One candidate at a time, PET-MAD-S 1.6+D3(BJ) runs in UPET look for a crystal among 11 films with (010) faces with a surface energy of 0.369 J/m², within 0.030 J/m². The mean nearest-neighbour distance of every candidate is known from earlier calculations and listed below.

```
candidate	crystal structure	film	mean nearest-neighbour distance (Å)
PdPtTe4(010)	P2_1/c	6.8 Å	2.684
Al2In2As3P(010)	Cm	10.3 Å	2.442
In3AsP2(010)	Imm2	6.4 Å	2.548
Zn3SeS2(010)	Imm2	11.6 Å	2.305
Cd5HgS6(010)	Cm	12.6 Å	2.486
CsGeBr2Cl(010)	Cm	16.0 Å	2.699
GaB2AsN2(010)	Cm	7.5 Å	1.677
Al2GaAs2P(010)	Cm	8.0 Å	2.368
CoP2(010)	P2_1/c	8.3 Å	2.158
AlIn2As2P(010)	Cm	4.1 Å	2.414
Cd2HgTe2S(010)	Imm2	8.9 Å	2.646
```

For films with (010) faces, earlier results suggest that the surface energy is mostly lower where the mean nearest-neighbour distance is larger, so the choice follows the mean nearest-neighbour distance.

First candidate: Zn3SeS2(010), with a surface energy of 0.709 J/m². This is too high. The next candidate should have a larger mean nearest-neighbour distance. Cd5HgS6(010), at 2.486 Å, gives 0.569 J/m². The result is too high. Next comes In3AsP2(010), whose mean nearest-neighbour distance is larger (2.548 Å). It gives 0.893 J/m². The result for In3AsP2(010) moved away from the target, against the rule of thumb, so mean nearest-neighbour distance is not all that counts. The search goes on. To come down, the next choice is CsGeBr2Cl(010), whose mean nearest-neighbour distance of 2.699 Å is larger. It gives 0.171 J/m². Linear estimate: a mean nearest-neighbour distance of about 2.658 Å. Nearest remaining candidate Cd2HgTe2S(010) (2.646 Å), result 0.347 J/m². The result meets the target of 0.369 J/m², which ends the search with this crystal.